At which pressure does the lattice parameter a of InAg3 (Cu3Au type) come to 4.14 Å, to within 0.01 Å? This is answered here by PET-OMAD-S calculations using UPET. Calculations are available only at the settings 0, 2.5, 5 and 7.5 GPa.

The first run, at 7.5 GPa, gives 4.05 Å. So far the value is too low. It is known that pressure usually shortens the lattice parameters, and the search is therefore moved to 2.5 GPa, where 4.10 Å results.

On a straight line through the last two results the target lies near −1.5 GPa. This is approximated by 0 GPa, which gives 4.14 Å. The tolerance is met, and no further runs are needed. In all, three runs were made.